Which of 15 crystals of three elements has an effective electron mass of 0.462 mₑ, within 0.020 mₑ? We calculate the effective electron mass for one candidate at a time, using r2SCAN in the unnamed code. The following table gives the band gap of every candidate, taken from earlier calculations.

| candidate | structure | band gap (eV) |
|---|---|---|
| MgVO3 | Cmcm | 1.810 |
| HfGeO4 | P6_3mc | 5.190 |
| Na4LiBr5 | I4/mmm | 5.013 |
| Sr3GeSe | P3m1 | 0.786 |
| LaGaO3 | R-3c | 4.445 |
| TiCdN2 | P3m1 | 0.977 |
| CaMgSe2 | C2/m | 2.682 |
| Y7ScO12 | Pm | 3.292 |
| In3As2P | Pmm2 | 0.352 |
| YAlN2 | C2/m | 0.898 |
| LuScO3 | I4/mcm | 3.463 |
| AlIn3O6 | Cm | 1.790 |
| CaMg3C8 | Immm | 2.392 |
| CsBaBr3 | Pnma | 5.023 |
| Mg3TeS2 | P3m1 | 1.938 |

Among crystals of three elements, a larger band gap mostly goes with a larger effective electron mass. This is known from earlier results. It guided my choice. Our first candidate is HfGeO4, with a calculated effective electron mass of 0.690 mₑ. Since the result is too high, we look for a smaller band gap. LaGaO3 has 4.445 eV. Its result is 0.480 mₑ. That matches the target of 0.462 mₑ within the tolerance. The search ends with this crystal.